We want to find the biaxial strain in the (001) plane at which CoNi2IrSi4 (Pm) has a volume per atom of 12.364 Å³, within 0.040 Å³. To find it, we use calculations with PBE, carried out in CP2K. Calculations are available only at the following settings: -3, -1.5, 0, +1.5 and +3 %.

The first run, at 0 %, gives 12.797 Å³. The value so far is too high. Since stretching a crystal usually gives it more volume, the next setting should lie on the side this indicates, so we try −1.5 %. It gives 12.588 Å³. Taking the last two runs and joining them with a straight line, we expect the target at roughly −3.1 %. The closest available setting, −3 %, gives 12.389 Å³. That is close enough to 12.364 Å³, and the search stops after three runs.